## Share of Al replaced by Ga and the volume per atom of AlAgO2 (R-3m)

Using the unnamed code with PBEsol, runs for AlAgO2 (R-3m) at different values of share of Al replaced by Ga are made until the volume per atom comes within 0.1 Å³ of 11.0 Å³. Available settings for the runs: 0, 33.3, 66.7 and 100 %, and no others.

The search starts at 66.7 %, which gives 11.6 Å³.

Above target so far. To find out which way to go, the next run is at 33.3 % and gives 11.3 Å³.

Going further in the same direction, to 0 %, gives 11.0 Å³, since the last step did not go far enough.

That is within tolerance, so the search stops here.